Runs with SevenNet-0 in SevenNet determine at which shear strain between [100] and [001] the mean nearest-neighbour distance of AlGaBi2 (P-4m2) comes to 2.7837 Å, within 0.0007 Å. Runs can be made at 0, +1.5, +3 and +4.5 % and at no other settings.

Starting at 0 %, the result is 2.7919 Å. With the value of the first run too high at the extreme setting, the search can proceed in one direction only. It continues with +1.5 %, giving 2.7875 Å. The last two runs, joined by a straight line, point to about +2.8 %. The nearest setting, +3 %, gives 2.7835 Å. With the target of 2.7837 Å met within tolerance, no further run is needed. The search took three runs.